The task is to find the pressure at which SnAs (rock salt) has a lattice parameter a of 5.6424 Å. A result within 0.0050 Å counts. We use PBEsol in VASP. The answer must come from the settings we can actually run. Those are 0, 1, 2, 3 and 4 GPa, and only those.

We begin with a run at 2 GPa. It returns 5.6667 Å. Physics tells us that pressure usually shortens the lattice parameters. The value is too high, so we step to 3 GPa. The result is 5.6444 Å. The result lies within the tolerance. The search is over after two runs.